The biaxial strain in the (110) plane is sought at which KMgP (P4/nmm) has a mean nearest-neighbour distance of 2.847 Å within 0.006 Å. Each run is a PBE calculation in CP2K 2026.2. The choice of setting is restricted to -4.5, -3, -1.5 and 0 %.

The first run, at 0 %, gives 2.930 Å. The value so far is too high. Since stretching a crystal usually moves its atoms apart, the next setting is −3 %, which gives 2.867 Å. By a straight line through the last two results, the target lies at about −4.0 %. Run at the nearest setting, −4.5 %: 2.835 Å. No setting meets the tolerance. The target 2.847 Å lies between the results for −4.5 % and −3 %, but neither is close enough. The nearest is −4.5 %, with 2.835 Å. Linear interpolation reaches the target at about −3.9 %.